Target density of states near the Fermi level for Al4NiCuW2 (P4/mmm): search over biaxial strain in the (001) plane

The search looks for the biaxial strain in the (001) plane that brings the density of states near the Fermi level of Al4NiCuW2 (P4/mmm) to 0.744 states/eV per atom within 0.010 states/eV per atom, using PBEsol calculations in VASP. Only the settings -0.8, 0, +0.8 and +1.6 % are available for runs.

The first run, at 0 %, gives 0.828 states/eV per atom. This is too high, and one run does not show which way to go, so a second run is made at +1.6 %. It gives 0.680 states/eV per atom. The linear estimate from the last two runs is about +0.91 %. The next run uses the nearest available setting, +0.8 %, and gives 0.747 states/eV per atom. That is close enough to 0.744 states/eV per atom, and no further runs are made.